At which biaxial strain in the (10-10) plane would the mean nearest-neighbour distance of Al2GaInO6 (R3) come to 1.928 Å, within 0.002 Å? This was determined by MACE-MPA-0 calculations in MACE 0.3.16. Runs were possible only at the following settings: -3, -2, -1 and 0 %.

A first calculation was made at −2 %. The result was 1.914 Å. The current value was too low, and stretching a crystal usually moves its atoms apart. Accordingly, −1 % was chosen as the next setting. Its run gave 1.924 Å.

Continuing in the same direction, the next run was made at 0 %. The result was 1.934 Å. No available setting met the tolerance. Settings −1 % and 0 % were neighbours whose results bracketed the target of 1.928 Å, yet both fell outside the tolerance. The closest result, 1.924 Å, came from −1 %. Linear interpolation between them placed the target at about −0.6 %.

Each run from the steps above appears in the table below, listed in the order of execution.

\begin{tabular}{lr}
\hline
strain (\%) & mean nearest-neighbour distance (Å) \\
\hline
-2 & 1.914 \\
-1 & 1.924 \\
0 & 1.934 \\
\hline
\end{tabular}